### Tuning the mean nearest-neighbour distance of BP (zinc blende) by biaxial strain in the (110) plane

For BP (zinc blende), the biaxial strain in the (110) plane is varied until the mean nearest-neighbour distance is within 0.003 Å of 1.996 Å. The runs use GFN1-xTB in tblite 0.8.0. No runs can be made at settings other than -2.4, -1.2, 0, +1.2 and +2.4 %.

Starting at +1.2 %, the result is 1.988 Å. The next run uses +2.4 % and gives 1.995 Å. It was chosen because the value so far is too low and stretching a crystal usually moves its atoms apart. The value falls inside the tolerance, which ends the search.